Screening films with (001) faces that contain germanium for a specified net spin moment per atom

Among 8 films with (001) faces that contain germanium, a net spin moment per atom of 0.202 μB (tolerance 0.020 μB) is sought. Each candidate is calculated in turn with PBEsol using VASP. The table lists the mean nearest-neighbour distance of every candidate, taken from earlier calculations.

| candidate | crystal structure | film | mean nearest-neighbour distance (Å) |
|---|---|---|---|
| CrGe(001) | P2_13 | 4.7 Å | 2.26 |
| MgMn2GaGe2(001) | – | 13 Å, Ga at the surface | 2.57 |
| CoRuSiGe(001) | P2_1 | 14.1 Å | 2.35 |
| MnAlGe(001) | P4/nmm | 11.7 Å | 2.55 |
| MgMn2CdGe2(001) | – | 13 Å, Cd at the surface | 2.56 |
| MgMn2AlGe2(001) | – | 13 Å, Al at the surface | 2.56 |
| MgMnGe(001) | – | 13 Å, Mg at the surface | 2.56 |
| CrGeTe2(001) | Pnnm | 4.0 Å | 2.71 |

Among films with (001) faces that contain germanium, a larger mean nearest-neighbour distance mostly goes with a larger net spin moment per atom, according to earlier results. The search uses this.

Run 1 is CrGe(001). Its net spin moment per atom is 0.000 μB.

Since the value is below the target, a candidate with a larger mean nearest-neighbour distance follows: CoRuSiGe(001), at 2.35 Å. Result: 0.207 μB.

The target value 0.202 μB is met by this crystal, and the search stops.